# Strain along [001] under uniaxial stress required for a target density in TiTaWSi6 (P2)

This section finds, by PET-OMat-S calculations in UPET, the strain along [001] under uniaxial stress at which the density of TiTaWSi6 (P2) comes within 0.020 g/cm³ of 7.664 g/cm³. Calculations are available only at -3, -1.5, 0, +1.5 and +3 %.

The search begins at 0 % with a result of 7.592 g/cm³. It is known that stretching a crystal usually lowers its density. As the value so far is too low, the search continued with -1.5 %. The result was 7.668 g/cm³. This is within the tolerance of the target, and the search ends. The setting for exactly 7.664 g/cm³, interpolated from the runs, is about -1.42 %.